This search varies the biaxial strain in the (11-20) plane for TiMo3CN3 (P3m1) until its mean nearest-neighbour distance comes within 0.002 Å of 2.133 Å. Each run uses PBE in VASP 6.6.1. Runs are possible only at -2.25, -1.5, -0.75 and 0 %.

The first try uses 0 % and yields 2.154 Å.

The current result is too high. It is known that stretching a crystal usually moves its atoms apart. This points to −1.5 %, which gives 2.132 Å.

The result is close enough to the target of 2.133 Å. The search stops here.

Between the runs, an interpolation puts exactly 2.133 Å at about −1.432 %.